Which of 15 crystals with the half-Heusler structure has an elastic constant C12 of 91.1 GPa within 3.0 GPa? To answer this, candidates were calculated one after another using r2SCAN as implemented in GPAW.

The table below gives the mean nearest-neighbour distance of each candidate, taken from earlier calculations.

```
candidate  mean nearest-neighbour distance (Å)
HfNiGe                                    2.52
YPtBi                                     2.90
LiGaGe                                    2.58
LiCdBi                                    2.97
TiOsTe                                    2.65
AlGaCu                                    2.48
ScPtSb                                    2.75
TaFeSb                                    2.56
LiZnSb                                    2.75
ScNiP                                     2.45
ZrCoP                                     2.46
LiInSn                                    2.91
YPdSb                                     2.85
YNiSb                                     2.74
NaAlGe                                    2.74
```

For crystals with the half-Heusler structure, earlier calculations indicate that the elastic constant C12 is mostly lower where the mean nearest-neighbour distance is larger. This relation informed the order in which candidates were examined.

Starting with YPtBi, the calculated elastic constant C12 is 66.4 GPa.

As the result falls short of the target, we turned to LiZnSb, whose mean nearest-neighbour distance is smaller (2.75 Å). The calculated value is 30.7 GPa.

The calculation for LiZnSb runs counter to the rule of thumb, indicating that factors other than the mean nearest-neighbour distance also play a role. Being below the target, this result points to a smaller mean nearest-neighbour distance. ScNiP, with 2.45 Å, was therefore calculated next and gives 89.7 GPa.

This crystal meets the requirement, and no further candidates were examined.